### Share of Sr replaced by Ca as a route to a target volume per atom in Sr6GeSnO2 (P4/mmm)

This search looks for the share of Sr replaced by Ca at which the volume per atom of Sr6GeSnO2 (P4/mmm) equals 22.1 Å³, to within 0.3 Å³. All runs are done with SevenNet-0 in SevenNet. Only 0, 16.7, 66.7, 83.3 and 100 % are possible as settings for the runs.

The first setting is 0 %, and it gives 27.1 Å³.

The result of the first run, taken at an end of the available settings, is too high. This leaves the settings on one side only. With 66.7 %, the calculation gives 23.8 Å³.

The last step went the right way but not far enough. The next run, further on at 100 %, gives 22.0 Å³.

That lies within the tolerance around the target of 22.1 Å³. The search stops here.

Interpolated between the runs, 22.1 Å³ itself lies at about 98.1 %.